Target: a mean nearest-neighbour distance of 2.5177 Å ± 0.0020 Å for SiGe6Sn5 (P3m1), by adjusting the biaxial strain in the (11-20) plane. Calculations: GFN1-xTB, tblite 0.8.0. The calculations can be run at -3, -2, -1 and 0 % and at no other settings.

We start at -2 % and obtain 2.5008 Å.

The current result is too low, and stretching a crystal usually moves its atoms apart. The search therefore moves to -1 % and obtains 2.5119 Å.

Not far enough yet. Going further, to 0 %, gives 2.5221 Å.

The search ends without a match. The target of 2.5177 Å falls between the results of the neighbouring settings -1 % and 0 %, and both miss it by more than the tolerance. 0 % comes closest, at 2.5221 Å. Linear interpolation puts the target near -0.4 %.